Using HSE06@PBE in GPAW 26.7.0, we calculate the band gap of In2SeS (single layer) at several values of the biaxial strain in its plane until it reaches 2.335 eV, within 0.030 eV. The geometries were taken from an earlier relaxation with r2SCAN, a method different from the one used here. Here the available settings are -1.2, 0, +1.2 and +2.4 %, and results exist for no others.

The first run, at +2.4 %, gives 1.905 eV.

We started at one end of the available settings, and the value there is too low. Only the settings on the opposite side can help, so the next run uses +1.2 % and yields 2.125 eV.

On a straight line through the last two points, the target lies at about +0.1 %. The closest setting we can use is 0 %, and there the result is 2.352 eV.

This meets the target of 2.335 eV within the tolerance, which ends the search.